## Effect of biaxial strain in the (001) plane on the minimum direct gap of ZnAl2SnN4 (Pm)

At which biaxial strain in the (001) plane does the minimum direct gap of ZnAl2SnN4 (Pm) equal 2.230 eV, within 0.010 eV? The question is answered by HSE06@PBE calculations in GPAW. The crystal structures were relaxed beforehand with r2SCAN, a different method from the one used for these values. The setting can take only the values -1, 0, +1 and +2 %, and no others are available for calculation.

A first calculation at 0 % gives a value of 2.206 eV. Since the value is too low and its dependence on the setting is not yet known, a further run is made at -1 %. It gives 2.261 eV. No available setting met the tolerance. The target of 2.230 eV lies between the results for the neighbouring settings -1 % and 0 %, but neither falls within the tolerance. The closer of the two is 0 %, with 2.206 eV. Linear interpolation between the two results places the target at about -0.4 %.